A crystal with a chosen transverse speed of sound among crystals of three elements

The question was which of 9 crystals of three elements comes to a transverse speed of sound of 5.6 km/s, within 0.1 km/s. I calculated the transverse speed of sound one candidate at a time with PBEsol in the unnamed plane-wave code.

I started from the known mean atomic mass of each candidate, listed in the table below.

```
candidate  structure  mean atomic mass (u)
InAlSb2          R3m                 96.33
Zr3C2N        I4/mmm                 51.95
MnPtGe      P6_3/mmc                107.55
TiCoN2          P3m1                 33.70
ScInN2         P-3m1                 46.95
VW2Si6          Fmmm                 65.24
TiMoC2        P4/mmm                 41.96
Pd5PtSi3        Amm2                 90.16
TaCuRu2      Heusler                111.66
```

Since earlier results for crystals of three elements show that a higher mean atomic mass mostly comes with a lower transverse speed of sound, I let this guide the choice.

To begin with I took VW2Si6, which gave 4.6 km/s.

This was too low, which called for a lower mean atomic mass. I chose TiMoC2 at 41.96 u, and the result was 5.6 km/s.

This is therefore the crystal the search was meant to find, reached after two runs.